At which biaxial strain in the (0001) plane does the strain normal to the plane of ScGe2SbTe5 (P3m1) come to 0.81 %, within 0.08 %? We run rev-vdW-DF2 calculations in VASP to find out. At present the workflow accepts just the settings -1, -0.5, +0.5 and +1 %.

Our first run uses +0.5 % and returns −0.40 %.

The last run leaves the value too low. It is known that a crystal that is stretched in a plane usually gets thinner across it. Accordingly, the next run takes −1 %, giving 0.81 %.

The result matches 0.81 % within the tolerance, and the search stops after two runs.